**Finding a wanted effective hole mass among crystals of three elements**

The task is to identify, from 9 crystals of three elements, a crystal whose effective hole mass equals 2.35 mₑ within 0.05 mₑ. I proceed candidate by candidate, calculating the effective hole mass with rev-vdW-DF2 in Quantum ESPRESSO.

From earlier calculations, the minimum direct gap of each candidate is already known. I list these values in the following table.

```
candidate         minimum direct gap (eV)
Ge7SnSe8 (Cm)                         0.9
W3MoSe8 (Pmm2)                        1.1
ZnSn3O4 (C2/m)                        1.0
Ge3SnCl8 (P-6m2)                      2.2
MgCdO2 (P4/nmm)                       1.4
Ge2PBr (Pmn2_1)                       1.2
SnPbO2 (P4/nmm)                       1.7
HgPbS2 (P3m1)                         0.8
CdPb2Br6 (P3m1)                       2.2
```

To choose among the candidates, I rely on a trend seen in earlier results for crystals of three elements: where the minimum direct gap is larger, the effective hole mass is mostly larger as well.

The first candidate is HgPbS2, with an effective hole mass of 0.68 mₑ. The result is below the target. Moving to a larger minimum direct gap, I took Ge3SnCl8, at 2.2 eV, which gives 2.35 mₑ. This is the crystal I was looking for, so the search ends here, after two runs.